# MgZnNF (P-6m2): the minimum direct gap as a function of the biaxial strain in the (0001) plane

This search looks for the biaxial strain in the (0001) plane at which the minimum direct gap of MgZnNF (P-6m2) equals 0.96 eV, with a tolerance of 0.01 eV. The calculations are done with HSE06 in VASP 6.6.1. The crystal structures were relaxed beforehand with PBEsol. Only the settings -3, -2, -1 and 0 % can be computed.

Run one is made at 0 % and gives 1.06 eV. A value too high at the extreme setting leaves settings on one side only. Of these, -2 % comes next. Its result is 0.96 eV. The target was 0.96 eV. This result is within the tolerance, so no further run is needed.